# Selecting from crystals of space group Pm that contain phosphorus by formation energy

The aim is to find, among 13 crystals of space group Pm that contain phosphorus, a crystal whose formation energy is -0.2855 eV/atom within 0.0400 eV/atom. Each candidate is calculated in turn with PBEsol in VASP. Earlier calculations give the volume per atom of each candidate, as listed below.

<table>
<tr><th>candidate</th><th>volume per atom (Å³)</th></tr>
<tr><td>Al4Ga3InAs2P6</td><td>21.51</td></tr>
<tr><td>Na2AsPH8O10</td><td>9.92</td></tr>
<tr><td>Fe6Ni2As3P</td><td>11.58</td></tr>
<tr><td>Al4As3P</td><td>22.27</td></tr>
<tr><td>Al4GaIn5As6P4</td><td>24.33</td></tr>
<tr><td>Al2GaIn5Sb5P3</td><td>28.82</td></tr>
<tr><td>K8ZnHgAs2P2</td><td>35.29</td></tr>
<tr><td>AlIn7Sb3As2P3</td><td>28.74</td></tr>
<tr><td>AlSb3As3P</td><td>23.00</td></tr>
<tr><td>Zr4GeP7</td><td>16.48</td></tr>
<tr><td>Al6As4PN</td><td>19.89</td></tr>
<tr><td>In6As5P</td><td>27.76</td></tr>
<tr><td>NaLaZn3CdP4</td><td>19.83</td></tr>
</table>

Earlier results for crystals of space group Pm that contain phosphorus link volume per atom and formation energy: where the volume per atom is larger, the formation energy is mostly higher. This rule guides the search.

Calculated first, Al4Ga3InAs2P6 gives a formation energy of -0.4263 eV/atom. Since the value is too low, Al4GaIn5As6P4 follows, with its larger volume per atom of 24.33 Å³. The result is -0.2999 eV/atom. Its result matches the target of -0.2855 eV/atom within the tolerance, and the search stops after two runs.